### Searching crystals of three elements for a target density

I searched 9 crystals of three elements for a density of 7.544 g/cm³, allowing 0.200 g/cm³ either way, calculating one candidate at a time with PET-OMat-S in UPET 0.3.1.

For all candidates the mean atomic mass was known beforehand, as listed here.

| candidate | structure | mean atomic mass (u) |
|---|---|---|
| Mn3CoN | R3m | 47.55 |
| Na4HgP2 | R-3m | 50.64 |
| In2Ag3Au3 | P-6m2 | 143.02 |
| Ni3Au2Sn2 | C2/m | 115.35 |
| Mn3PtN | P-4m2 | 74.78 |
| MgSnSe2 | R-3m | 75.24 |
| CoAgSi2 | Pmn2_1 | 55.74 |
| TlAgSe | Pnma | 130.41 |
| BaGa2As2 | P2_1/c | 85.32 |

In my earlier results for crystals of three elements, those with a higher mean atomic mass mostly also have a higher density. I used this to guide the choice, but only within crystals of three elements.

For the first candidate, Na4HgP2, I obtained 3.153 g/cm³. To bring the value up, I turned to a crystal with a higher mean atomic mass. That was Ni3Au2Sn2, at 115.35 u, which gave 11.033 g/cm³. A linear estimate from the last two results points to a mean atomic mass of about 86.70 u. Among those left, BaGa2As2 with 85.32 u comes closest, and its result was 5.260 g/cm³. After three runs, I stopped the search without a match. Judging from the results so far and the rule that guided the search, the wanted crystal should have a mean atomic mass between 85.32 u and 115.35 u, but none of the untried candidates lies in that range. The closest result was that of BaGa2As2, at 5.260 g/cm³.